**Finding the pressure at which BaPbH6 (R-3m) reaches a given lattice parameter a**

In this exercise we look for the pressure at which BaPbH6 (R-3m) has a lattice parameter a of 6.5328 Å, within 0.0300 Å. The calculations are done with WC in SIESTA. We are restricted to the settings 0, 4, 8, 12 and 16 GPa, and no other runs can be performed.

At 4 GPa, the starting point, the result is 6.9714 Å.

At this stage the value is too high. It is known that pressure usually shortens the lattice parameters, and so the setting 12 GPa should bring the value closer to the target. The run gives 6.6573 Å.

If the last two results are joined by a straight line, the target falls at about 15.2 GPa. We calculate at 16 GPa, the available setting nearest to it, and get 6.5414 Å.

The result lies within the tolerance, and the search for 6.5328 Å is complete after three runs.